Looking through crystals that contain oxygen for the target elastic constant C11

Task: among 9 crystals that contain oxygen, locate one whose elastic constant C11 lies within 7.00 GPa of 209.53 GPa. Each candidate gets its own MACE-MPA-0 calculation in MACE.

The table lists the formation energy of every candidate, taken from earlier calculations.

```
candidate   structure  formation energy (eV/atom)
CaZrTiPbO6       P4mm                     -2.9025
LaAl3O6            R3                     -3.1682
BaSr2Ti3O9      P-3m1                     -3.2666
La2ScAlO6      P4/mmm                     -3.4558
Li2NbCuO4       P-6m2                     -1.7905
KBa2BrO6        Fm-3m                     -1.4310
Sr2ZrSnO6       Fm-3m                     -2.8696
GdYO2             R3m                     -2.8471
Li2TaOsO6          R3                     -2.1346
```

Among crystals that contain oxygen, a higher formation energy mostly goes with a lower elastic constant C11, according to earlier results. The search uses this to pick candidates. We start with BaSr2Ti3O9 and get 321.56 GPa. Since the value is too high, we try Li2TaOsO6, which has a higher formation energy (-2.1346 eV/atom). Result: 214.73 GPa. That settles it. This crystal is the one sought, found after two runs.